Using PBE in Quantum ESPRESSO, I searched for the pressure at which the mean nearest-neighbour distance of Cs2PbCl6 (Fm-3m) equals 2.778 Å, within a tolerance of 0.006 Å. The calculations can only be carried out at 0, 1.5, 3 and 6 GPa, so the answer is limited to these settings.

A first run at 6 GPa gave a value of 2.738 Å.

With the result too low, I relied on the fact that pressure usually brings the atoms closer together. That points towards 3 GPa, which gave 2.778 Å.

With this result the target is met within the tolerance, after two runs.